**Selection of crystals of space group P-4m2 that contain nitrogen by volume per atom**

The objective is to find, among 13 crystals of space group P-4m2 that contain nitrogen, a crystal whose volume per atom is 11.56 Å³ within 0.40 Å³. Each candidate is calculated separately with PET-OMat-S in UPET. The table below lists the known mean atomic mass for each candidate.

| candidate | mean atomic mass (u) |
|---|---|
| RbMnCuN2 | 46.39 |
| KLiHfN2 | 50.51 |
| KLiTiN2 | 24.38 |
| Ga2AsN | 57.09 |
| KNbCuN2 | 44.71 |
| FeCoN2 | 35.70 |
| NaVCuN2 | 33.10 |
| Li12WMoN8 | 21.60 |
| MnTlCuN2 | 70.18 |
| CsNaSnN2 | 60.52 |
| ScAl5N6 | 21.99 |
| KCuTeN2 | 51.65 |
| KLiZrN2 | 33.06 |

For crystals of space group P-4m2 that contain nitrogen, earlier results indicate that the volume per atom is mostly larger where the mean atomic mass is higher. This trend is used to select the next candidate.

The first candidate is Ga2AsN, whose volume per atom comes out as 17.13 Å³.

To lower the result, the next crystal has a lower mean atomic mass: NaVCuN2, at 33.10 u. Its calculation gives 13.66 Å³.

With the result too high, a candidate with a lower mean atomic mass is selected, namely KLiTiN2 at 24.38 u. It yields 15.57 Å³.

The result for KLiTiN2 moved away from the target, contrary to the rule of thumb. This indicates that the mean atomic mass is not the sole factor. The search continues. Since the result exceeds the target, the next candidate should have a lower mean atomic mass. This is Li12WMoN8 (21.60 u), which gives 9.96 Å³.

Since the result falls short of the target, the next candidate should have a higher mean atomic mass. This is ScAl5N6 (21.99 u), which gives 11.28 Å³.

The search is therefore complete, with this crystal as the result after five runs.